The task is to find the strain along [001] under uniaxial stress at which Ga2B3P5 (Imm2) has a volume per atom of 14.64 Å³, within 0.02 Å³, using PBEsol in VASP 6.6.1. Calculations are available only at -2.4, -1.2, 0, +1.2 and +2.4 %.

At 0 %, the first run gives 14.55 Å³. The value so far is too low. Since stretching a crystal usually gives it more volume, the next setting is +2.4 %, which gives 14.73 Å³. A linear estimate from the last two runs puts the target near +1.2 %. The closest available setting is +1.2 %, which gives 14.64 Å³. That is close enough to 14.64 Å³. The search needed three runs in all.